Calculations with MACE-MPA-0 in MACE are performed on one candidate at a time to find which of 9 crystals that contain cobalt has a mean nearest-neighbour distance of 2.504 Å, within 0.009 Å. The mean atomic mass is already known for each candidate and is listed in the following table.

| candidate | mean atomic mass (u) |
|---|---|
| VCoP2 (P6_3/mmc) | 43 |
| CoRuSn2 (P6/mmm) | 99 |
| MnFeCo3Pd3 (P2/m) | 76 |
| Al2CoRu (P4mm) | 53 |
| InCoNiCu (F-43m) | 74 |
| FeCo7 (P4/mmm) | 59 |
| Co5Si3Ge2 (P2/m) | 52 |
| Fe2CoPd (Amm2) | 69 |
| CoCu2 (I4/mmm) | 62 |

Earlier results for crystals that contain cobalt show that those with a higher mean atomic mass mostly have a larger mean nearest-neighbour distance. This trend was used to guide the choice of candidates.

For MnFeCo3Pd3, the first crystal calculated, the mean nearest-neighbour distance comes out as 2.603 Å.

To lower the result, a crystal with a lower mean atomic mass is selected: CoCu2 (62 u). Its calculation yields 2.504 Å.

This crystal is therefore the one that was sought, and the search was concluded after two runs.